**Adjusting the biaxial strain in the (001) plane to obtain a chosen density for Si3Ge (Pmn2_1)**

The aim is to find the biaxial strain in the (001) plane at which the density of Si3Ge (Pmn2_1) reaches 3.128 g/cm³, within 0.006 g/cm³. Calculations with PBEsol in VASP are used to answer this. Runs can be performed at -1.5, -0.75, 0, +0.75 and +1.5 %, and at no settings in between.

The first run, at 0 %, gives 3.155 g/cm³. At this point the result is too high. It is known that stretching a crystal usually lowers its density. This points the search toward +1.5 %, where the value is 3.100 g/cm³. A straight line through the last two runs reaches the target at about +0.74 %. The nearest available setting is +0.75 %, which gives 3.127 g/cm³. This meets the target of 3.128 g/cm³ within the tolerance, so the search stops after three runs.

The following table gathers every run from the preceding description, in chronological order.

```
strain (%),density (g/cm³)
0,3.155
1.5,3.100
0.75,3.127
```